## Tuning the density of GaAlP2 (P3m1) through the biaxial strain in the (0001) plane

For GaAlP2 (P3m1), where does the density hit 3.30 g/cm³, to within 0.01 g/cm³, as we vary the biaxial strain in the (0001) plane? We find out with r2SCAN in GPAW. Now, runs can be done at -2, -1, 0, +1 and +2 %, but not at any other setting.

Our opening run at -1 % yields 3.25 g/cm³. What we have so far is too low. Physics helps here: stretching a crystal usually lowers its density. Following that, the next setting is -2 %, and it gives 3.30 g/cm³. So we have hit the target of 3.30 g/cm³ within the tolerance, and it took two runs in total.